### Adjustment of isotropic strain to reach a set pressure for PbS (rock salt)

The question was at which isotropic strain the pressure of PbS (rock salt) would be −1.72 GPa, with a tolerance of 0.20 GPa. It was answered by runs with r2SCAN in the unnamed code. The runs were restricted to the following settings: +0.5, +1, +1.5, +2, +2.5 and +3 %.

Starting at +3 %, the calculation returned −4.24 GPa. The result up to this point was too low. Because compressing the lattice raises the pressure, the setting was changed to +2 %. This gave −3.03 GPa.

The straight line through the two most recent results crossed the target near +0.92 %. At +1 %, the nearest available setting, the result was −1.63 GPa. This was within the tolerance, and the search ended.